## Search over thickness of a film with (010) faces for a target density of states near the Fermi level of VWO4 (Cmmm)

The question is which thickness of a film with (010) faces brings the density of states near the Fermi level of VWO4 (Cmmm) to 0.495 states/eV per atom within 0.004 states/eV per atom. It is answered by runs with PBE in GPAW. The available settings are limited to 3.4, 6.9, 10.3 and 13.7 Å.

The search starts at 13.7 Å. The result is 0.469 states/eV per atom.
The first run used a setting at one end of the range. Its value was too low. Only settings on one side remain. The next run uses 10.3 Å. It gives 0.493 states/eV per atom.
This is within the tolerance. The search ends.